# Identifying a crystal with a specified ionisation energy among films that contain indium

We looked for an ionisation energy of 5.89 eV, within 0.10 eV, among 13 films that contain indium. One candidate at a time was calculated with PBE0@PBE in GPAW 26.7.0. The calculations used structures that had previously been relaxed with PBEsol.

The band gap of each candidate is known from earlier calculations and is listed below.

| candidate | crystal structure | film | band gap (eV) |
|---|---|---|---|
| InBSbP(11-20) | P3m1 | 7.8 Å | 1.97 |
| In2TeS(110) | Pmn2_1 | 7.8 Å | 1.92 |
| GaInS3(11-20) | R3c | 12.7 Å | 3.16 |
| In2SbP(110) | – | 8 Å, Sb at the surface | 1.74 |
| In2O3(0001) | R-3c | 9.7 Å | 3.52 |
| InI(010) | Cmcm | 6.2 Å | 3.26 |
| In2SbAs(110) | – | 9 Å, Sb at the surface | 1.86 |
| AlIn2Sb3(11-20) | P3m1 | 4.5 Å | 2.41 |
| Ga5In3As2N10(11-20) | – | 8 Å, As at the surface | 2.75 |
| In5Sb2As3(110) | – | 11 Å, Sb at the surface | 1.55 |
| Al2In2As3P(010) | Cm | 4.1 Å | 3.10 |
| GaInTeS(100) | Pmn2_1 | 8.2 Å | 1.63 |
| In2S3(0001) | R-3c | 8.8 Å | 3.40 |

Earlier results for films that contain indium show that those with a larger band gap mostly have a higher ionisation energy. This trend guides the choice of candidates.

1. We started with GaInS3(11-20), which gave 7.68 eV.
2. With the result above the target, we turned to InBSbP(11-20), whose band gap of 1.97 eV is smaller. It yielded 5.34 eV.
3. From the last two results, a linear estimate puts the target at a band gap of roughly 2.25 eV. Among those left, AlIn2Sb3(11-20) is nearest with 2.41 eV. It yielded 5.54 eV.
4. Since the value was below the target, we chose a crystal with a larger band gap. The choice was Ga5In3As2N10(11-20), at 2.75 eV, which gave 6.06 eV.

The search ended without a match. Given the results so far and the rule that guided the search, the wanted crystal should have a band gap between 2.41 eV and 2.75 eV. None of the untried candidates falls within this interval. The closest result was that of Ga5In3As2N10(11-20), at 6.06 eV.